At which share of Ge replaced by Sn does the maximum zone-centre vibration frequency of Mg2Ge (antifluorite) reach 259 cm⁻¹, give or take 2 cm⁻¹? Calculations with PET-OMAD-S in UPET 0.3.1 can answer that. Only 0, 25, 50, 75 and 100 % are available as settings for the runs.

A first calculation at 75 % yields 275 cm⁻¹.
The value is above the target, and it is not yet clear which way the setting should change. At 100 % the result is 260 cm⁻¹.
That is close enough, and the search ends.